Finding the biaxial strain in the (11-20) plane that gives Al2O3 (R-3c) the density we want

Our task is to find the biaxial strain in the (11-20) plane at which Al2O3 (R-3c) has a density of 3.750 g/cm³, within 0.006 g/cm³. We shall do this by running PBE calculations in VASP 6.6.1. Runs are possible at 0, +0.75, +1.5 and +2.25 %, and at no other settings in between or beyond these.

Starting at 0 %, we obtain 3.868 g/cm³. With the value currently too high, we can use the fact that stretching a crystal usually lowers its density. This points us to +1.5 %, which gives 3.786 g/cm³. Using a linear estimate based on the last two runs, the target should lie at about +2.16 %. We try +2.25 %, the nearest available setting, which gives 3.747 g/cm³. This lies within the tolerance, so the search is finished after three runs.

Here, in order, is the full list of runs that we have just worked through.

```
strain (%)  density (g/cm³)
0                     3.868
1.5                   3.786
2.25                  3.747
```